Thickness of a film with (111) faces required for a target density of states near the Fermi level in Ni (fcc)

This section finds, by r2SCAN calculations in VASP 6.6.1, the thickness of a film with (111) faces at which the density of states near the Fermi level of Ni (fcc) comes within 0.010 states/eV per atom of 0.965 states/eV per atom. Structures: relaxed with PBEsol prior to the calculations reported here. Calculations are available only at 6, 10, 14 and 18 Å.

The first run, at 10 Å, gives 1.055 states/eV per atom. Too high, and with a single point the direction is undetermined. A second run at 6 Å yields 0.968 states/eV per atom. The deviation from the target 0.965 states/eV per atom is within the tolerance, so the search stops here.